Finding the biaxial strain in the (0001) plane that gives TiFe2 (P6_3/mmc) the density we want

We want to find the biaxial strain in the (0001) plane at which TiFe2 (P6_3/mmc) has a density of 7.775 g/cm³, give or take 0.010 g/cm³. To get there, we run LDA in the unnamed plane-wave code. Keep in mind that the choices are -2.4, -1.6, -0.8 and 0 %. We can't do a run at any other setting.

The first run, at 0 %, gives 7.701 g/cm³. We know that stretching a crystal usually lowers its density. With the current value too low, the sensible next step is -1.6 %, and that gives 7.844 g/cm³. The linear estimate from the last two runs puts the target at about -0.83 %. At -0.8 %, the nearest option, we get 7.770 g/cm³. This is close enough to 7.775 g/cm³, within the tolerance, so the search is done after three runs.